## Tuning the density of ZrNi (Cmcm) by pressure

The aim was to find the pressure at which ZrNi (Cmcm) attained a density of 8.376 g/cm³ within 0.030 g/cm³. Calculations were performed with PBEsol in ABINIT. Only the settings 0, 5, 10 and 15 GPa were available for the calculations.

A first calculation was performed at 0 GPa and yielded 7.700 g/cm³. Because pressure raises the density and the last result was too low, the search proceeded to 5 GPa. This run gave 7.944 g/cm³. A linear estimate based on the last two runs gave about 13.9 GPa, and the next calculation was made at the nearest setting, 15 GPa. It gave 8.380 g/cm³. This met the target of 8.376 g/cm³ within the tolerance, completing the search after three runs.